Band gap of Si2Ge3Sn (I-4m2) as a function of shear strain between [100] and [001]

The question addressed here is at which shear strain between [100] and [001] the band gap of Si2Ge3Sn (I-4m2) comes to 0.681 eV within 0.020 eV. Calculations with HSE06 in VASP provide the answer. A relaxation with PBE preceded these calculations and supplied the crystal structures. Calculations are available only at the settings 0, +1.2, +2.4 and +3.6 %.

At +1.2 %, the initial run gives 0.732 eV.
The value is above the target, but one result cannot show how the setting should change. A second run at 0 % gives 0.782 eV.
A straight line through the last two runs reaches the target at about +2.4 %. The nearest available setting is +2.4 %, which gives 0.625 eV.
The search concludes without success. The target of 0.681 eV lies between the values for the adjacent settings +1.2 % and +2.4 %, and both miss it by more than the tolerance. The closer value, 0.732 eV, belongs to +1.2 %. A linear estimate puts the required setting at about +1.8 %.

The runs described above are listed below in the order in which they were performed.

```
strain (%)  band gap (eV)
1.2                 0.732
0                   0.782
2.4                 0.625
```